The aim is to find the pressure at which NbCl4 (C2/m) has a lattice parameter b of 6.747 Å, to within 0.004 Å. The runs use PBE+D3(BJ) in GPAW 26.7.0. Only a fixed set of settings can be run here: 0, 0.5, 1 and 2 GPa.

The search begins at 0.5 GPa, with a result of 6.766 Å. So far the result is too high. We know that pressure usually shortens the lattice parameters. That points to 2 GPa, which gives 6.712 Å. Drawing a straight line through the last two results gives roughly 1.03 GPa. The nearest setting we can use is 1 GPa, and it gives 6.747 Å. That meets the target. At 1 GPa, the value is 6.747 Å, and the search took three runs.